Which thickness of a film with (110) faces gives AlSb (zinc blende) an ionisation energy of 5.058 eV, within 0.010 eV? Runs with RPBE+D3 in GPAW settle it. Before the property calculations, each structure was relaxed with PBEsol. The available settings are 4.4, 8.7, 13.1 and 17.4 Å, and no others.

A first calculation at 13.1 Å yields 4.765 eV. The value falls short of the target. To find the direction, a second run is made at 17.4 Å. It gives 4.758 eV.

The value moved away from the target, so we turn around and try 4.4 Å, which gives 5.051 eV. That meets the target 5.058 eV within the tolerance. Search complete after three runs.